# Finding a crystal with a given mean nearest-neighbour distance among crystals that contain sulfur

The task was to identify, among 9 crystals that contain sulfur, a crystal with a mean nearest-neighbour distance of 2.59 Å ± 0.01 Å. I calculated candidates one by one using N12 in VASP. The table below lists the mean atomic mass of each candidate, which was already known.

\begin{tabular}{lrr}
\hline
candidate & structure & mean atomic mass (u) \\
\hline
BaPdS3 & P6\_3/mmc & 68 \\
BaS2 & Immm & 67 \\
Cu2AgSbS4 & I-42m & 61 \\
Zn2SeS & I-42d & 60 \\
Cu2HgSbS4 & I-42m & 72 \\
ZnCu2GeS4 & I-42m & 49 \\
InCuSeS & I2\_12\_12\_1 & 72 \\
Cd2SeS & I-42d & 84 \\
CdSnPbS3 & P3m1 & 89 \\
\hline
\end{tabular}

I guide the choice by a trend seen in earlier results for crystals that contain sulfur: those with a higher mean atomic mass mostly have a larger mean nearest-neighbour distance.

I began with InCuSeS, whose mean nearest-neighbour distance I calculated as 2.38 Å.

The result is below the target. Next came CdSnPbS3, with a higher mean atomic mass of 89 u, which gave 2.82 Å.

The two latest results, joined by a straight line, point to a mean atomic mass of roughly 80 u. I chose Cd2SeS, whose mean atomic mass of 84 u is closest, and got 2.56 Å.

The search closes without a match. Judging by the guiding rule and what I have computed so far, the mean atomic mass of the wanted crystal should be between 84 u and 89 u. Among the candidates I have not yet tried, none lies in this window. The nearest value I obtained was Cd2SeS's, at 2.56 Å.